# A worked search: matching a target shear modulus among crystals that contain yttrium

Here we search 11 crystals that contain yttrium for one with a shear modulus of 130.73 GPa, with a tolerance of 5.00 GPa. Each step is a PET-OMAD-S calculation in UPET for a single candidate.

The following table collects the formation energy of each candidate from earlier calculations.

| candidate | structure | formation energy (eV/atom) |
|---|---|---|
| YScN2 | C2 | -1.93 |
| Lu2YB6 | R-3m | -0.62 |
| YSc4N5 | I4/mmm | -2.01 |
| YTaGa3Ag3 | P-4m2 | -0.14 |
| Y4BiAs3 | Pm-3m | -1.37 |
| NaYS2 | R-3m | -1.90 |
| Y4SbP3 | Pm-3m | -1.48 |
| Y3ScCu4 | Im-3m | -0.22 |
| Y2ScInN4 | Cm | -1.39 |
| La2Y2Si3 | P-6m2 | -0.38 |
| CaYGeH | P-6m2 | -0.53 |

Earlier results tell us something helpful about crystals that contain yttrium: those with a higher formation energy mostly have a lower shear modulus. We let this guide the search.

To begin, we take YTaGa3Ag3, which gives 40.91 GPa.

Since the value falls short, we look for a lower formation energy. Y4BiAs3 has -1.37 eV/atom, and its result is 42.86 GPa.

To bring the value up toward the target, we try YSc4N5, with a lower formation energy of -2.01 eV/atom. The result is 152.42 GPa.

A linear estimate from the last two results suggests a formation energy of about -1.88 eV/atom. Among the crystals still left, NaYS2 is nearest, at -1.90 eV/atom. Its result is 32.07 GPa.

We are below the target, so we go to YScN2, whose formation energy of -1.93 eV/atom is lower. This gives 132.41 GPa.

We are now close enough to the target of 130.73 GPa, and this crystal is the one we wanted.